For Pt2Si (I4/mmm), we vary the biaxial strain in the (001) plane until the strain normal to the plane matches 2.5 % within 0.4 %. All runs use r2SCAN in the unnamed code. The available settings are limited to -3, -1.5, +1.5 and +3 %.

At +1.5 %, the first calculation yields -1.7 %.

So far the result is too low. From physics, a crystal that is stretched in a plane usually gets thinner across it. This points to -3 %, and the run gives 3.7 %.

A straight line through the last two runs reaches the target at about -2.0 %. The nearest available setting is -1.5 %, which gives 1.7 %.

Between -3 % and -1.5 %, two adjacent settings, the result passes the target of 2.5 %, but neither run lands within the tolerance. We report -1.5 % as the closest, with 1.7 %. Linear interpolation places the target at about -2.1 %.